The question is which of 9 crystals of space group I-42d that contain selenium has a mean nearest-neighbour distance of 2.64 Å, within 0.02 Å. The mean nearest-neighbour distance is calculated with PET-MAD-S 1.6 in UPET, for one candidate at a time.

The mean atomic mass is already known for all candidates. It is given in the table below.

| candidate | mean atomic mass (u) |
|---|---|
| ZnBeSe2 | 58.08 |
| GaAgSe2 | 83.88 |
| CuBSe2 | 58.07 |
| GeSe2 | 76.86 |
| AgBSe2 | 69.16 |
| La2CdSe4 | 100.87 |
| ScAgSe2 | 77.69 |
| GaAuSe2 | 106.16 |
| AlAgSe2 | 73.20 |

Among crystals of space group I-42d that contain selenium, the mean atomic mass and the mean nearest-neighbour distance mostly rise together. So a higher mean atomic mass points to a larger mean nearest-neighbour distance. This guides the next choice.

1. The first calculation is for GeSe2. Its mean nearest-neighbour distance is 2.38 Å.
2. The value is too low. So the search moves to a higher mean atomic mass. The next candidate is La2CdSe4 (100.87 u), which gives 2.84 Å.
3. On a straight line through the last two points, the target lies at a mean atomic mass of about 90.43 u. GaAgSe2, with 83.88 u, is nearest among those left. Its result is 2.48 Å.

The search ended without a match. From the results so far and the search rule, the wanted crystal should have a mean atomic mass between 83.88 u and 100.87 u. None of the untried candidates lies in that range. The closest result was that of GaAgSe2, with 2.48 Å.